This section searches 11 crystals that contain germanium for an elastic constant C13 of 27 GPa within 4 GPa, calculating one candidate after another with PBEsol in VASP 6.6.1.

Earlier calculations give the following values of volume per atom for the candidates.

```
candidate   structure  volume per atom (Å³)
GeC3            P-4m2                   8.5
HfGeO4       I4_1/amd                  11.5
Ge2SnTe3         P3m1                  27.9
Ge2SnN4           R3m                  11.1
LaNbSiGeO8      I-4m2                  12.3
BaGaGeH          P3m1                  20.4
GeSn3S4           R3m                  23.3
CsGeI2Br       P4/mmm                  38.0
GeSiC2          P-4m2                  11.1
Mg2GeO4         P-3m1                  11.0
LaAlGe         I4_1md                  22.8
```

The choice is guided by earlier results for crystals that contain germanium, in which a larger volume per atom was mostly accompanied by a lower elastic constant C13.

Calculation begins with LaAlGe, which gives 52 GPa.

Since the value lies above the target, Ge2SnTe3 is chosen for its larger volume per atom of 27.9 Å³. It yields 27 GPa.

The tolerance is met, and this crystal is the one looked for. The search took two runs.